At which pressure does the density of WSnO5 (I4mm) reach 5.3 g/cm³, within 0.1 g/cm³? This is determined here through PBEsol calculations in GPAW 26.7.0. The runs were restricted to 0, 2, 4 and 8 GPa, and no other settings can be evaluated.

Starting at 0 GPa, the value obtained is 4.9 g/cm³. At this stage the result is too low. It is known that pressure raises the density. The search therefore moves to 4 GPa, where the value is 5.1 g/cm³.

A straight line through the last two runs reaches the target at about 8.0 GPa. The nearest available setting, 8 GPa, gives 5.3 g/cm³. The value is sufficiently close to the target of 5.3 g/cm³, and the search is complete after three runs.